The question was at which biaxial strain in the (0001) plane the volume per atom of Ni2Pd (CdI2 type) reached 11.892 Å³, within 0.020 Å³. It was answered with PBEsol calculations in VASP 6.6.1. Runs were available for -0.75, 0, +0.75 and +1.5 %, and only for these.

The run at +1.5 % came first and yielded 12.223 Å³. The result up to this point was too high, and stretching a crystal usually gives it more volume. The search accordingly moved to +0.75 %, where the value was 12.110 Å³. Taking a straight line through the previous two runs, the target lay at about −0.70 %. −0.75 % was the nearest setting available and gave 11.881 Å³. The search ended here, since the result was within the tolerance.